For Zn6WTeN8 (Pm), the mean nearest-neighbour distance depends on the strain along [001] under uniaxial stress. Runs with PBE in CP2K are used to find where it equals 1.991 Å, within 0.001 Å. The settings open to calculation are -2.4, -1.2, 0, +1.2 and +2.4 %.

We begin at 0 %. The result is 1.986 Å. The value so far is too low. It is known that stretching a crystal usually moves its atoms apart. The next setting is therefore +2.4 %, on the side this points to. It gives 1.991 Å. With this result the target is met within the tolerance. In total the search took two runs.